# Search among crystals of space group C2/m for a prescribed formation energy

The search covers 10 crystals of space group C2/m, with the aim of finding a formation energy of -0.5427 eV/atom (tolerance 0.0500 eV/atom). Candidates were calculated one after another with PBEsol in VASP 6.6.1.

Each candidate is listed below with its mean atomic mass, which was available before the search.

```
candidate	mean atomic mass (u)
Ge3PbTe2Se2	105
Co3Se4	70
BaFe2P2Br2	67
HfMoAs2O2	76
ZrRuN2	55
InAg7O4	78
Al2CoRh	54
Mg2CdC3N6	23
LiMgAgTe2	79
Ca2AgO3	39
```

Among crystals of space group C2/m, a higher mean atomic mass has mostly gone with a higher formation energy in earlier results, and the selection was made accordingly.

First, Ge3PbTe2Se2 was calculated. The result is -0.2051 eV/atom.

The value lies above the target. InAg7O4, whose mean atomic mass is lower at 78 u, was calculated next and gives -0.1428 eV/atom.

The result for InAg7O4 moved away from the target, contrary to the rule of thumb, so the mean atomic mass alone does not determine the outcome. The search was continued. To lower the result, a candidate with a lower mean atomic mass was selected: BaFe2P2Br2, with 67 u. It gives -0.5642 eV/atom.

With this result within the tolerance, the search is complete. It required three runs.